**Setting the density of CoNiCu (P3m1) by adjusting the strain along [11-20] under uniaxial stress**

Question: at which strain along [11-20] under uniaxial stress does the density of CoNiCu (P3m1) reach 8.962 g/cm³, within 0.004 g/cm³? Calculations with EAM in LAMMPS 22 Jul 2025 answer it. Settings are limited to -2.4, -1.6, -0.8 and 0 %.

A first run at −2.4 % yields 8.994 g/cm³. Stretching a crystal usually lowers its density. With the current value too high, the next setting is −1.6 %, which yields 8.964 g/cm³. This meets the target of 8.962 g/cm³ within tolerance, and no further runs are needed.